The mean nearest-neighbour distance of ReO3 (ReO3 type) as a function of pressure

For ReO3 (ReO3 type) I wanted the pressure at which the mean nearest-neighbour distance reaches 1.838 Å, within 0.002 Å. I searched for it with PBEsol calculations in GPAW. Runs can be done at 0, 5, 10, 15 and 20 GPa and at no other setting.

At 0 GPa, the first run gave 1.872 Å.

The current value is too high. Pressure usually brings the atoms closer together, so I chose 5 GPa as the next setting. It gave 1.860 Å.

A straight line through the last two runs reaches the target at about 14.2 GPa. The nearest setting available is 15 GPa, and it gave 1.839 Å.

Since this lies within the tolerance, no further runs were needed. The search took three runs in total.